**A search of crystals that contain aluminium for a prescribed effective electron mass**

This entry searches 16 crystals that contain aluminium for an effective electron mass of 0.14 mₑ, allowing a deviation of 0.02 mₑ. Each candidate is calculated separately with GLLB-SC in GPAW. Before these calculations, the structures were relaxed with a different method, r2SCAN.

Listed below is the band gap of each candidate, as found in earlier calculations.

```
candidate      structure  band gap (eV)
YAl3O6                R3           8.60
AlGaIn2AsP3         Amm2           1.52
AlIn3AsP3           P3m1           1.34
Na3AlP2             Ibam           3.43
AlInP2             I-42d           2.90
AlP          zinc blende           2.78
Sc3AlN4            P-43m           4.65
AlGaS3                Cc           4.06
Al5GaSb6              Cm           1.49
Al2GaInO6             R3           5.70
GaAlSb2              R3m           0.65
ZnAlGaS4             I-4           4.83
InAlSb2            I-42d           1.21
Al2Se3                R3           2.73
AlP             wurtzite           3.30
YAl3O6              C2/m           8.11
```

Among crystals that contain aluminium, a larger band gap has generally gone together with a larger effective electron mass in earlier results, and the search makes use of this.

The search begins with Sc3AlN4. Its effective electron mass is calculated to be 0.44 mₑ.

Being too high, this result points to a crystal with a smaller band gap. The choice falls on GaAlSb2 (0.65 eV), which yields 0.05 mₑ.

The last two results, joined by a straight line, suggest a band gap of about 1.57 eV. Among the candidates not yet calculated, AlGaIn2AsP3 (1.52 eV) is closest. It gives 0.13 mₑ.

This crystal therefore meets the requirement, and the search ends.